The pressure is sought at which AlBAsN (R3m) has a lattice parameter a of 3.225 Å, to within 0.002 Å. The lattice parameter a is calculated with PBEsol using CP2K. Calculations are available only at the following settings: 0, 2, 4 and 6 GPa.

The search starts at 0 GPa, with a result of 3.267 Å.

It is known that pressure usually shortens the lattice parameters. As the value was too high, the search moved to 4 GPa, and the result was 3.239 Å.

A straight line through the last two runs reaches the target at about 6.0 GPa. The nearest available setting is 6 GPa, which gives 3.226 Å.

This is within the tolerance, and the search was stopped after three runs.